## Finding the share of Mg replaced by Ni that gives MgTe (NiAs type) a chosen density

The question is which share of Mg replaced by Ni brings the density of MgTe (NiAs type) to 8.24 g/cm³, within 0.20 g/cm³. Calculations with PBEsol in the unnamed plane-wave code answer it. Runs are possible only at 0, 66.7, 83.3 and 100 %.

First setting: 83.3 %. Result: 7.95 g/cm³.

Too low. A probe at 0 % is needed to find the direction. It yields 4.90 g/cm³.

The result moved away from the target. So the search turns to 100 %, on the opposite side. The result is 8.75 g/cm³.

No available setting hits 8.24 g/cm³ within the tolerance. The target lies between the results for 83.3 % and 100 %. The closest is 83.3 %, with 7.95 g/cm³. Interpolating linearly between 83.3 % and 100 % gives about 89 %.